The question is simple to state: what pressure gives Hg3Te2Se (I-4m2) a lattice parameter c of 18.52 Å, to within 0.04 Å? Calculations with PBEsol in VASP provide the answer. For this question, I am limited to 0, 2, 4 and 6 GPa.

The first run, at 0 GPa, gives 19.06 Å.

My result is too high at this point. Since pressure usually shortens the lattice parameters, the next setting should be 2 GPa. It gives 18.77 Å.

Fitting a straight line through the two latest runs, I estimate 3.7 GPa. At 4 GPa, the closest setting available, the value is 18.51 Å.

That is close enough to the target of 18.52 Å, and I stop after three runs.